The task is to determine the biaxial strain in the (0001) plane that brings the mean nearest-neighbour distance of SiGe3Sn2 (P3m1) to 2.5268 Å ± 0.0020 Å, by calculations with PBEsol in GPAW 26.7.0. Only the settings -1.5, -0.75, 0, +0.75 and +1.5 % can be computed.

The search begins at 0 %, which gives 2.5367 Å.
The value so far is too high. Since stretching a crystal usually moves its atoms apart, the next setting is −1.5 %. It gives 2.5182 Å.
The last two runs, joined by a straight line, meet the target near −0.80 %. Of the available settings, −0.75 % is closest. It gives 2.5273 Å.
The target was 2.5268 Å. This result is within the tolerance, so no further run is needed.